The task is to find, among 8 crystals of three elements, a crystal whose effective electron mass is 0.425 mₑ within 0.030 mₑ. I run LDA in ABINIT for one candidate after another. For the structures themselves I relied on a prior relaxation with PBE.

Earlier calculations give the band gap for each candidate, as listed here.

| candidate | structure | band gap (eV) |
|---|---|---|
| HfSiO4 | F-43m | 4.72 |
| Sc3InN4 | Cmmm | 0.70 |
| TiSiO4 | F-43m | 3.99 |
| CaZn2N2 | P-3m1 | 0.63 |
| Li6TeO6 | R-3 | 3.05 |
| SnSiO4 | F-43m | 2.67 |
| MgAgF3 | cubic perovskite | 1.78 |
| ScInN2 | P4/mmm | 0.32 |

In earlier results for crystals of three elements, the band gap and the effective electron mass mostly rise together: a larger band gap usually means a larger effective electron mass. I let this guide the search.

1. My first calculation is for CaZn2N2, which gives 0.105 mₑ.
2. This is too low, so I take a crystal with a larger band gap next: Sc3InN4, whose band gap is 0.70 eV. It gives 0.286 mₑ.
3. The result is below the target. I therefore choose MgAgF3, with a larger band gap of 1.78 eV, and get 0.435 mₑ.

This is the crystal I was looking for, so the search ends after three runs.